Sought here is a crystal among 13 crystals that contain titanium with an effective electron mass of 2.78 mₑ, within 0.07 mₑ. Values come from PBE in CP2K, one candidate at a time. All crystal structures had been relaxed with PBEsol before these calculations.

From earlier calculations, each candidate has a known band gap:

```
candidate	structure	band gap (eV)
TiSnPb2O6	R3m	2.53
BaSrTiO4	I4mm	1.95
BaCaTi2O6	Imm2	2.29
TiSiO4	Pmn2_1	1.64
TiSnN2	Ima2	1.04
BaCaTi2O6	Pm	2.13
La4Hf3TiO14	R-3m	3.35
Hf2TiO6	P-3m1	1.96
TiSiO4	P6_3	4.11
Mg2TiGeO6	R3	3.26
TiO2	P6_3/mmc	3.33
Ba3HfTi2O9	Cm	2.16
Li4Ti2SiGeO10	P-4m2	3.52
```

Guiding the choice is a trend from earlier results for crystals that contain titanium: those with a larger band gap mostly have a larger effective electron mass.

The first candidate is BaSrTiO4, and its effective electron mass comes out as 0.64 mₑ.

Below target, so the search moves to a larger band gap: TiSiO4 (P6_3) at 4.11 eV gives 2.82 mₑ.

The search ends here, after two runs: this crystal meets the target, 2.78 mₑ.